### Using biaxial strain in the (10-10) plane to steer MgCd2S3 (P6_3mc) toward a chosen minimum direct gap

At which biaxial strain in the (10-10) plane does the minimum direct gap of MgCd2S3 (P6_3mc) reach 2.502 eV, within 0.002 eV? We answer this with HSE06@PBE calculations in GPAW 26.7.0. All structures used here come from a prior relaxation with PBE. The settings available for the runs are -1, 0, +1 and +2 %, and no others.

The first run, at 0 %, gives 2.496 eV. This falls short of the target. A second run at +2 % shows how the value responds, giving 2.324 eV. The value moved away from the target, so we turn around and try -1 %. The result is 2.502 eV. The result matches the target within the tolerance, so we stop here.

All runs so far are collected in the following table, in chronological order.

```
strain (%)  minimum direct gap (eV)
0                             2.496
2                             2.324
-1                            2.502
```